The question is at which biaxial strain in the (001) plane the mean nearest-neighbour distance of TiO (C2/m) comes to 2.0164 Å to within 0.0010 Å. It is answered by calculations with PBE in CP2K. Only the settings -3, -2, -1 and 0 % are available for the calculations.

First setting: 0 %. Result: 2.0449 Å.

The current result is too high. It is known that stretching a crystal usually moves its atoms apart, so the search moves to -1 %, where the value is 2.0364 Å.

On a linear estimate the target lies at about -3.4 %. Of the settings available, -3 % is nearest. It gives 2.0158 Å.

This meets the target of 2.0164 Å within the tolerance, and the search stops here.

The following table lists the runs in full, in the order in which they were done.

| strain (%) | mean nearest-neighbour distance (Å) |
|---|---|
| 0 | 2.0449 |
| -1 | 2.0364 |
| -3 | 2.0158 |